Finding the pressure at which RuMoN (I-4m2) has the desired volume per atom

Calculations with r2SCAN, run in the unnamed code, are used to find the pressure that gives RuMoN (I-4m2) a volume per atom of 11.269 Å³ within 0.020 Å³. Only the settings 0, 4, 8 and 12 GPa are available for runs.

A first run is made at 8 GPa. It gives 11.410 Å³. The value obtained is too high. Physically, pressure lowers the volume per atom. The search accordingly proceeds to 12 GPa, with a result of 11.271 Å³. Since this is within the tolerance, the search is closed, having taken two runs in total.